# The maximum zone-centre phonon frequency without LO shift of crystals that contain calcium and a search for a chosen value

I tried to identify which of 17 crystals that contain calcium has a maximum zone-centre phonon frequency without LO shift matching 362.1 cm⁻¹ within 20.0 cm⁻¹. For this I ran MACE-MPA-0 calculations in MACE 0.3.16, one candidate at a time.

I started from earlier calculations of the bulk modulus, which I collected for all candidates in this table:

```
candidate   structure  bulk modulus (GPa)
Ca2GaAgTe4      I-42m                30.2
SrCaZr2O6       Fm-3m               159.2
CaZnCdS3         P3m1                45.0
CaPt3O6          Cmmm               166.8
Ba3CaSb2O      P4/mmm                26.8
BaCaHf2O6        Pmm2               143.8
CaOsS3         I4/mcm               108.1
CaTiSeO2         P3m1               102.5
Ca3TiO5        I4/mcm                88.0
Ba2CaTi3O9       Cmm2                79.6
BaCaTa2O6      P4/mmm               174.7
Ca4SnAs          I4mm                35.5
CaIn2Se4        I-42m                24.1
Ca2TiTaO6       Fm-3m               180.3
CaZrTa2O8          C2               153.6
CaNi2Se4       spinel                60.6
CaTi2SnO6        Amm2                77.3
```

For crystals that contain calcium, earlier results suggest that the maximum zone-centre phonon frequency without LO shift is mostly higher when the bulk modulus is higher. I used this rule to pick candidates.

1. I started with CaOsS3, which gave 439.1 cm⁻¹.
2. The value was too high. I therefore picked Ca3TiO5, with a lower bulk modulus of 88.0 GPa, and got 808.8 cm⁻¹.
3. The result of Ca3TiO5 went against the trend I had assumed, which means the bulk modulus does not explain everything. I continued with the remaining candidates. Since the result was above the target, I moved to a lower bulk modulus and tried Ba3CaSb2O (26.8 GPa), which gave 363.6 cm⁻¹.

That meets the target of 362.1 cm⁻¹ within the tolerance, so this is the crystal I wanted, found after three runs.